# Selecting among crystals that contain aluminium by band gap

The question is which of 11 crystals that contain aluminium has a band gap of 1.236 eV, within 0.100 eV. The band gap is calculated with PBEsol+D3 in GPAW, one candidate at a time.

For each candidate, the mean nearest-neighbour distance is known from earlier calculations and appears in the following table.

| candidate | mean nearest-neighbour distance (Å) |
|---|---|
| CaAl2 (cubic Laves) | 2.9520 |
| AlP (zinc blende) | 2.3603 |
| GaAlAs2 (Pmn2_1) | 2.4472 |
| Al3SbAs2 (P3m1) | 2.4803 |
| GaAlSb2 (Pmn2_1) | 2.6381 |
| AlBPN (P-6m2) | 1.8252 |
| GaAlN2 (Pmn2_1) | 1.9055 |
| GaAlP2 (Pmn2_1) | 2.3582 |
| AlGa3P4 (P3m1) | 2.3606 |
| AlN (zinc blende) | 1.8931 |
| AlGaCl6 (C2) | 2.3257 |

The choice is guided by earlier results for crystals that contain aluminium: in these, a larger mean nearest-neighbour distance mostly comes with a smaller band gap. AlGaCl6 comes first and gives 3.611 eV. The next candidate, CaAl2, has a larger mean nearest-neighbour distance of 2.9520 Å, chosen because the last result was too high. Its result is 0.000 eV. Joining the last two points by a straight line gives about 2.7376 Å as the mean nearest-neighbour distance for the target. Among those left, GaAlSb2 at 2.6381 Å is nearest, with a result of 0.765 eV. A straight line through the last two results puts the target at a mean nearest-neighbour distance of about 2.4448 Å. Of the remaining candidates, GaAlAs2 comes nearest with 2.4472 Å and gives 1.227 eV. This crystal is the one sought, which ends the search after four runs.